Biaxial strain in the (0001) plane as a route to a target volume per atom in TiCrCN (R3m)

This search looks for the biaxial strain in the (0001) plane at which the volume per atom of TiCrCN (R3m) equals 8.82 Å³, to within 0.02 Å³. All runs are done with PBEsol in VASP. The available settings are -3, -2, -1 and 0 %, and no others can be run.

The search starts at 0 %. The result is 8.96 Å³. The current result is too high, and stretching a crystal usually gives it more volume. The search therefore continues with -2 %, which gives 8.70 Å³. By a linear estimate from the last two runs, the target lies at about -1.1 %. The next run uses the nearest setting, -1 %, and gives 8.83 Å³. That meets the target within the tolerance, so the search finishes with three runs.